Which biaxial strain in the (110) plane gives SiO2 (rutile) a density of 4.01 g/cm³, within 0.02 g/cm³? To find out, we ran LDA calculations in SIESTA 5.4.2 at several settings. The available settings for this search are 0, +1.5, +3 and +4.5 %, so the answer has to be taken from these alone.

We begin at +3 %, which yields 4.11 g/cm³.

Because stretching a crystal usually lowers its density, a result that is too high tells us which side of the range to try next. We therefore choose +4.5 % and obtain 4.01 g/cm³. This is within the tolerance of the target, so the search ends here.